## Searching films with (110) faces that contain oxygen for a target minimum direct gap

Using r2SCAN in the unnamed plane-wave code, I calculate the minimum direct gap of 10 films with (110) faces that contain oxygen one at a time until one gives 4.6 eV within 0.1 eV.

The mean nearest-neighbour distance of each candidate is known from earlier calculations and is listed below.

| candidate | crystal structure | film | mean nearest-neighbour distance (Å) |
|---|---|---|---|
| ScTaO4(110) | P2/c | 7.3 Å | 1.88 |
| MgZn2O3(110) | Cmc2_1 | 9.7 Å | 1.91 |
| Mg2As2O7(110) | C2/m | 10.4 Å | 1.74 |
| Si2N2O(110) | Cmc2_1 | 18.8 Å | 1.65 |
| LaNbO4(110) | C2/c | 9.8 Å | 1.95 |
| In2Ge2O7(110) | C2/m | 15.7 Å | 1.82 |
| Ba2Sn3O8(110) | C2/m | 11.4 Å | 2.12 |
| MgZn4O5(110) | I4/mmm | 4.3 Å | 2.11 |
| HfSiO4(110) | I4_1/amd | 11.7 Å | 1.71 |
| K2O(110) | antifluorite | 4.5 Å | 2.56 |

Among films with (110) faces that contain oxygen, those with a larger mean nearest-neighbour distance have mostly shown a smaller minimum direct gap in earlier results. I relied on this when selecting candidates.

1. My first calculation is for In2Ge2O7(110) and gives 2.6 eV.
2. The last result falls short, so I turn to Si2N2O(110), whose mean nearest-neighbour distance of 1.65 Å is smaller. This gives 4.5 eV.

It matches the target of 4.6 eV, so the search ends with this crystal.